Target ionisation energy: a search among films that contain arsenic

Goal: find among 10 films that contain arsenic one with an ionisation energy of 9.68 eV within 0.04 eV. Candidates are calculated one after another using r2SCAN in VASP 6.6.1. Table of mean nearest-neighbour distances, one per candidate, from earlier calculations:

```
candidate,crystal structure,film,mean nearest-neighbour distance (Å)
RbAsF6(11-20),R-3,3.8 Å,1.8846
AlIn2SbAs2(100),Imm2,4.4 Å,2.5397
Ga3In2As4P(11-20),R3m,8.2 Å,2.4457
Al5As3P2(100),I-4m2,4.0 Å,2.3312
In3SbAsP(010),Imm2,8.9 Å,2.6212
In4AsP3(010),Cm,8.4 Å,2.5316
Al4AsP3(010),Cm,9.8 Å,2.3491
Al2GaSb2As(010),Imm2,12.7 Å,2.5309
GaIn2Sb2As(010),Imm2,6.6 Å,2.6718
In2AsP(11-20),P3m1,8.4 Å,2.5486
```

The search relies on earlier results for films that contain arsenic. In these, the ionisation energy is mostly lower where the mean nearest-neighbour distance is larger. First: Al2GaSb2As(010). Result: 5.01 eV. The value is too low, so the search moves to a smaller mean nearest-neighbour distance. RbAsF6(11-20) has 1.8846 Å, and its result is 9.69 eV. This crystal fits. The search is complete after two runs.